Using VASP 6.6.1 with PBEsol, we change the pressure for Pb5Te2SeS2 (I4mm) until its band gap lies within 0.02 eV of 0.45 eV. The available settings are 0, 0.5, 1, 1.5 and 2 GPa, and no others.

We start at 1.5 GPa and obtain 0.21 eV.

That is too low, and one run does not show which way to go, so a second run follows at 1 GPa: 0.29 eV.

A linear estimate based on the last two runs gives about 0.00 GPa. The closest setting available is 0 GPa, with 0.46 eV.

That meets the target 0.45 eV within the tolerance. Search complete after three runs.

The table lists all runs described above in the order in which they were made.

<table>
<tr><th>pressure (GPa)</th><th>band gap (eV)</th></tr>
<tr><td>1.5</td><td>0.21</td></tr>
<tr><td>1</td><td>0.29</td></tr>
<tr><td>0</td><td>0.46</td></tr>
</table>